This search goes through 12 films with (110) faces looking for an electron affinity of 3.55 eV within 0.10 eV. The electron affinity of each candidate comes from a separate HSE06@PBE calculation in GPAW. We started from structures that had been relaxed with PBE. Each candidate's band gap is known from previous calculations and is listed below.

<table>
<tr><th>candidate</th><th>crystal structure</th><th>film</th><th>band gap (eV)</th></tr>
<tr><td>ZrSiO4(110)</td><td>F-43m</td><td>11.7 Å</td><td>2.89</td></tr>
<tr><td>LiGaO2(110)</td><td>P4/mmm</td><td>8.5 Å</td><td>2.21</td></tr>
<tr><td>LiNO2(110)</td><td>Imm2</td><td>13.9 Å</td><td>4.02</td></tr>
<tr><td>InP(110)</td><td>zinc blende</td><td>8.4 Å</td><td>1.83</td></tr>
<tr><td>AlP(110)</td><td>zinc blende</td><td>5.8 Å</td><td>1.12</td></tr>
<tr><td>Cs2PbCl6(110)</td><td>Fm-3m</td><td>3.8 Å</td><td>2.91</td></tr>
<tr><td>Y2Si2O7(110)</td><td>C2/m</td><td>5.4 Å</td><td>5.36</td></tr>
<tr><td>CsKTe3(110)</td><td>Cmc2_1</td><td>20.8 Å</td><td>1.08</td></tr>
<tr><td>MgO(110)</td><td>rock salt</td><td>7.5 Å</td><td>3.46</td></tr>
<tr><td>Cd3Se2S(110)</td><td>–</td><td>13 Å, S at the surface</td><td>1.77</td></tr>
<tr><td>CsKSnCl6(110)</td><td>F-43m</td><td>3.7 Å</td><td>4.31</td></tr>
<tr><td>GaAgSe2(110)</td><td>I-42d</td><td>4.3 Å</td><td>3.08</td></tr>
</table>

In earlier results for films with (110) faces, the electron affinity was mostly smaller where the band gap was larger. We use that to pick the next candidate.

For ZrSiO4(110), the first candidate, we get 3.94 eV. Too high, so we pick a candidate with a larger band gap. MgO(110) has 3.46 eV and gives 2.51 eV. Going by a straight line through the last two points, the target should sit at a band gap of about 3.05 eV. The best match still available is GaAgSe2(110), with 3.08 eV. Its result is 3.61 eV. The result lies within the tolerance, which makes this crystal the answer.